Searching crystals that contain nitrogen for a wanted Debye temperature

Out of 12 crystals that contain nitrogen, we want the one with a Debye temperature of 555 K, within 10 K. Calculations use PET-MAD-S 1.6 in UPET and treat one candidate at a time.

The volume per atom of every candidate is already known from previous calculations. The values are collected here:

```
candidate           volume per atom (Å³)
Al2In4As3N3 (P3m1)                 19.60
Zr2HfW3N6 (P3)                     11.68
ScAlGa2N4 (Pm)                     11.85
Zr2HfTiN4 (C2/m)                   11.42
ZrTi2MoN4 (R3m)                    10.28
Zr2N2O (I4/mmm)                    17.79
Ti4WC2N3 (R3m)                      9.89
YSc4N5 (Immm)                      11.97
Ga2PN (P-4m2)                      15.47
Na2SbPN4 (I-4)                     13.04
Hf2TaNbN4 (P-6m2)                  11.01
Ga2InAsN2 (P3m1)                   16.25
```

For crystals that contain nitrogen, earlier results suggest a simple rule: a larger volume per atom usually means a lower Debye temperature. We let this rule steer the search.

Our first candidate, Zr2HfW3N6, gives 530 K. With the value too low, the next choice is Hf2TaNbN4, which has a smaller volume per atom of 11.01 Å³ and gives 555 K. The search ends here, since this is the crystal we wanted.